**The mean nearest-neighbour distance of AlInP2 (P-4m2) as a function of share of P replaced by As**

We search for the share of P replaced by As that brings the mean nearest-neighbour distance of AlInP2 (P-4m2) to 2.54 Å within 0.01 Å, using PBE in the unnamed plane-wave code. Runs are available at 0, 25, 50, 75 and 100 % and at no other setting.

Our first run uses 25 % and returns 2.45 Å. The value lies below the target. With only one run, the direction is unclear, so a second run at 75 % follows and gives 2.49 Å. The last step goes the right way but not far enough, so we continue to 100 %. It gives 2.54 Å. With this the search reaches 2.54 Å within the tolerance and stops.